# The share of Cd replaced by Hg at which ZnCdSe2 (R3m) reaches a set band gap

The band gap of ZnCdSe2 (R3m) depends on the share of Cd replaced by Hg. The aim is a value of 0.8 eV, within 0.1 eV. The runs use r2SCAN+rVV10 in the unnamed code. The crystal structures had been relaxed with PBE before these calculations. Calculations are available only at 0, 25, 50 and 75 %.

At 75 %, the first run gives 0.3 eV.

A value that is too low came from the first run. That run used a setting at the end of the range. The remaining candidates all lie on one side. 25 % comes next. The result is 0.8 eV. This is within the tolerance. The search ends here.